## Screening films that contain zinc for a target ionisation energy

This search looks among 16 films that contain zinc for one with an ionisation energy of 6.3 eV, within 0.1 eV. Candidates are calculated one by one with PBEsol in GPAW. The crystal structures were relaxed beforehand with another method, r2SCAN.

We start from known values of the band gap. Earlier calculations give them for all candidates, as listed below.

```
candidate         crystal structure                    film  band gap (eV)
ZnBeCdSe3(11-20)               P3m1                   5.9 Å           2.06
ZnHgSeS(11-20)                  R3m                   6.0 Å           1.41
Zn2BeTeS2(010)                 Imm2                   3.9 Å           2.15
ZnSe(10-10)                wurtzite                  13.8 Å           1.60
MgZnO2(001)                       –  8 Å, Zn at the surface           1.36
ZnHgS2(10-10)                P6_3mc                   6.8 Å           0.98
ZnIn2Se4(101)                 I-42m                  15.3 Å           0.90
Zn2BeS3(11-20)                 P3m1                   5.5 Å           2.61
ZnSnSb2(110)                  I-42d                   4.4 Å           0.56
ZnHgTeSe(11-20)                P3m1                   8.6 Å           1.14
ZnO(10-10)                 wurtzite                   5.7 Å           1.30
ZnWO4(010)                     P2/c                  11.4 Å           2.84
Zn2CdS3(100)                 Cmc2_1                  17.8 Å           1.96
ZnTe(110)               zinc blende                  17.5 Å           1.53
ZnCdO2(11-20)                  P3m1                   8.4 Å           0.72
Zn2BeSe2S(11-20)               P3m1                   9.5 Å           2.36
```

Among films that contain zinc, a larger band gap mostly goes with a higher ionisation energy. This follows from earlier results and guides the search.

1. We start with ZnO(10-10), which gives 5.9 eV.
2. Too low. A crystal with a larger band gap is next. ZnSe(10-10) has 1.60 eV and gives 5.7 eV.
3. Against the rule of thumb, ZnSe(10-10) gives a value further from the target. The band gap does not tell the whole story. We continue. Since the value is too low, we move to a larger band gap. The candidate is Zn2BeTeS2(010) (2.15 eV), which gives 4.7 eV.
4. The result for Zn2BeTeS2(010) moved away from the target, against the rule of thumb. So the band gap is not all that counts. The search goes on. Since the value is too low, we move to a larger band gap. The candidate is ZnWO4(010) (2.84 eV), which gives 7.2 eV.
5. By a linear estimate, the target needs a band gap of about 2.59 eV. Among the remaining crystals, Zn2BeS3(11-20) is closest at 2.61 eV. Its result is 6.3 eV.

The value fits the target within the tolerance. The search ends after five runs.